## Selecting among crystals that contain potassium by effective electron mass

Among 13 crystals that contain potassium, the one with an effective electron mass of 0.31 mₑ, within 0.02 mₑ, was sought by calculating one candidate after another with r2SCAN in VASP 6.6.1. Earlier calculations give the band gap of every candidate, and these values are collected in the following table.

```
candidate,band gap (eV)
K4BeAsP (R3m),1.4
CsK2P (Heusler),1.8
K2SeBr6 (Fm-3m),1.9
K3InCl6 (Fm-3m),4.4
KLaTi2O6 (Amm2),2.3
KBaHfNbO6 (F-43m),2.9
K3NaH4 (Pmmm),3.3
KSbS2 (C2/c),1.8
K2PdF6 (Fm-3m),2.6
K2NaSb (P6_3mc),0.7
KI (rock salt),4.6
KAgF2 (P-3m1),2.2
K4CdSb2 (R-3m),1.2
```

Since earlier results for crystals that contain potassium mostly pair a larger band gap with a larger effective electron mass, candidates were chosen with this in mind.

The first candidate is K2NaSb, whose effective electron mass comes out as 0.14 mₑ.

Since the result lies below the target, the next candidate has a larger band gap. It is K4CdSb2, at 1.2 eV, and it gives 0.25 mₑ.

A linear estimate from the two latest results places the target near a band gap of 1.5 eV, so K4BeAsP, whose band gap of 1.4 eV is the closest among those remaining, is next. It gives 0.31 mₑ.

The value is close enough to 0.31 mₑ to identify this crystal as the one sought, after three runs.